The aim is a volume per atom of 9.88 Å³ for MoN (P6_3/mmc), within 0.02 Å³, and the setting to vary is the biaxial strain in the (0001) plane. Each run is an r2SCAN calculation in the unnamed plane-wave code. Runs are possible at -1.6, -0.8, 0, +0.8 and +1.6 %, and at no other settings.

Starting at +1.6 %, I find 10.22 Å³.

The current result is too high. I use the fact that stretching a crystal usually gives it more volume, so 0 % is the natural next step. It gives 9.99 Å³.

The linear estimate from the last two runs is about -0.77 %. The nearest setting I can use is -0.8 %, and there I obtain 9.87 Å³.

This is near enough to 9.88 Å³, and the search is finished.